# Thickness of a film with (11-20) faces required for a target density of states near the Fermi level in Be2GaCo4Ge (R-3m)

This search determines the thickness of a film with (11-20) faces that gives Be2GaCo4Ge (R-3m) a density of states near the Fermi level of 0.64 states/eV per atom within 0.05 states/eV per atom. Each run is a PBEsol calculation in Quantum ESPRESSO 7.5. No runs can be made at settings other than 3.8, 5.8, 7.7 and 9.6 Å.

A first run at 7.7 Å yields 0.79 states/eV per atom. The value is too high. A single run gives no direction, so a second run follows at 3.8 Å, giving 1.58 states/eV per atom. The change moved away from the target. A run on the other side, at 9.6 Å, gives 0.64 states/eV per atom. This is within the tolerance, and the search ends here.